The search covers 12 crystals of space group Pmm2. Sought: a density of 11.0 g/cm³ within 0.4 g/cm³, calculated with PBEsol in VASP, one candidate per run. Candidates with their known mean atomic mass:

| candidate | mean atomic mass (u) |
|---|---|
| MgSnP2C2 | 38 |
| FeCoAu | 104 |
| CdHg3Te3Se | 147 |
| Cs2Sn2Br3Cl3 | 85 |
| Cs2Pb2I3Br3 | 130 |
| Zr3Ag3Hg2 | 125 |
| ScGaTe2H2 | 62 |
| Fe2CoCu3Pt2 | 94 |
| Al3BAs2P2 | 38 |
| Ga2Sb2P3Cl3 | 58 |
| BeHg3TeS3 | 104 |
| ErZrHf2 | 154 |

Guide for the search: in crystals of space group Pmm2, earlier results pair a higher mean atomic mass mostly with a higher density.

The first candidate, BeHg3TeS3, gives 8.5 g/cm³.

Since the value is below the target, Cs2Pb2I3Br3 follows, with its higher mean atomic mass of 130 u. It gives 4.8 g/cm³.

Against the rule of thumb, Cs2Pb2I3Br3 lands further from the target. The mean atomic mass alone does not decide the result. Being below the target, this result points to a crystal with a higher mean atomic mass. ErZrHf2, whose mean atomic mass is 154 u, gives 11.1 g/cm³.

The target was 11.0 g/cm³, and this crystal meets it. Search stopped after three runs.